The question here is at which share of Hf replaced by Ti the formation energy of ZrHf3TeSe7 (single layer) reaches −1.15 eV/atom, within 0.01 eV/atom. It is answered with PBE calculations in CP2K. For this question the available runs cover 0, 33.3, 66.7 and 100 % only.

A first calculation at 0 % returns −1.32 eV/atom. The opening run sat at the end of the available range and fell short of the target. Only one direction is left to try, so 33.3 % follows, with a result of −1.25 eV/atom.

By a linear estimate from the last two runs, the target should lie near 81 %. Using the closest available setting, 66.7 %, gives −1.18 eV/atom. The last step went the right way but not far enough, so the next run is at 100 %, further on, and gives −1.13 eV/atom. Although 66.7 % and 100 % are adjacent settings whose results enclose the target of −1.15 eV/atom, neither falls within the tolerance, so the search finds no match. Of the two, 100 % comes closest at −1.13 eV/atom. A linear interpolation between them suggests the target would be reached near 87 %.